## Screening crystals that contain aluminium for a chosen band gap

Goal: among 10 crystals that contain aluminium, a crystal with a band gap of 1.75 eV (within 0.07 eV). Each candidate was run singly with SCAN in VASP. Geometry: relaxed with PBE prior to the calculations recorded here. Listed below is the mean atomic mass of each candidate, known in advance.

```
candidate  structure  mean atomic mass (u)
Al2SbAs2P       Imm2                  59.4
Al2GaBBi4       P3m1                 121.3
AlIn3AsP3         Pm                  67.4
Al2AsP           R3m                  40.0
AlAgMo2O8         P2                  37.9
Al5CuW2       P4/mmm                  70.8
ScAlN2          P3m1                  25.0
Al5Sb4P          R3m                  65.3
Al3As2P         C222                  43.6
AlCu2Pt2      I4/mmm                 108.8
```

Earlier results for crystals that contain aluminium showed that those with a higher mean atomic mass mostly had a smaller band gap. This guided the choice of candidates.

The search began with Al3As2P. Result: 1.64 eV. Too low, so a crystal with a lower mean atomic mass was taken next: Al2AsP (mean atomic mass 40.0 u). It gave 1.72 eV. That matched the target of 1.75 eV within the tolerance, and the search among crystals stopped here.